The question is which strain along [110] under uniaxial stress gives SnPb3Se4 (P4/mmm) a density of 7.271 g/cm³, allowing a deviation of 0.008 g/cm³. I answer it with CP2K, at the PBE level. The available settings are limited to 0, +0.8, +1.6 and +2.4 %. No other settings can be run.

A first calculation at 0 % yields 7.368 g/cm³. The value so far is too high. Since stretching a crystal usually lowers its density, I move to +0.8 %, which gives 7.317 g/cm³. A straight line through the last two runs reaches the target at about +1.52 %. The nearest setting available is +1.6 %, which gives 7.267 g/cm³. The result falls inside the tolerance, and I stop the search at this point.